Identifying a crystal with a prescribed volume per atom among crystals of space group I4/mmm

We searched among 17 crystals of space group I4/mmm for one with a volume per atom of 11.89 Å³, within 0.60 Å³, calculating the volume per atom with MACE-MPA-0 in MACE for one candidate at a time.

As a guide to the search, the table below lists the mean atomic mass of each candidate, which is already known.

| candidate | mean atomic mass (u) |
|---|---|
| YMnBi2 | 140.45 |
| La2NiO4 | 57.22 |
| Ag3Pt4 | 157.70 |
| Sr4Sb2O | 87.14 |
| Hf2MoN3 | 82.49 |
| K2NaMnF6 | 27.01 |
| FeRh2Sb | 95.86 |
| VAl3 | 32.97 |
| LiAl3 | 21.97 |
| HfMn4Al8 | 47.24 |
| Li2La2Si3O10 | 31.53 |
| Ni3Pt5Si8Ge8 | 81.55 |
| EuRh2As2 | 101.52 |
| Nb8Sn | 95.77 |
| HfCd3 | 128.93 |
| GaIn2N3 | 56.90 |
| Ta2Al3 | 88.57 |

The choice of candidates was guided by earlier results for crystals of space group I4/mmm, in which a higher mean atomic mass mostly goes together with a larger volume per atom.

1. The first candidate, Ta2Al3, gives a volume per atom of 16.54 Å³.
2. The value exceeds the target, and we therefore selected GaIn2N3, whose mean atomic mass of 56.90 u is lower. Its calculation gives 12.00 Å³.

This candidate is accordingly the crystal in question, which brought the search to an end.